The question considered here is at which pressure the median optical transition energy of Ge3PbTe4 (R3m) reaches 2.249 eV, to within 0.020 eV. It is answered by calculations with r2SCAN (shifted to the QSGW gap) in VASP 6.6.1. Calculations can be performed only at the following settings: 0, 1, 2 and 3 GPa.

Starting at 0 GPa, one obtains 2.507 eV. The search began at a setting at the edge of the range, where the value proved too high. This leaves settings on a single side, of which 2 GPa comes next. Its result is 2.262 eV. The result is thus close enough to the target, and the search is complete after two runs.